The aim is to determine the share of Mg replaced by Bi at which the maximum gap near the Fermi level of MgO (rock salt) reaches 3.461 eV to within 0.020 eV. The question is addressed through calculations with LDA in FLEUR. The calculations were performed on crystal structures that had first been relaxed with PBEsol. Runs were possible at 0, 3.7, 6.25 and 12.5 % only, and the discussion below is confined to these settings.

As a starting point, the calculation at 12.5 % gives 2.901 eV.

With the initial run placed at the end of the range and its result lying below the target, every remaining candidate setting lies on a single side. Of these, 6.25 % is taken next, and it gives 3.475 eV.

The result agrees with the target of 3.461 eV to within the tolerance, so no further runs are required.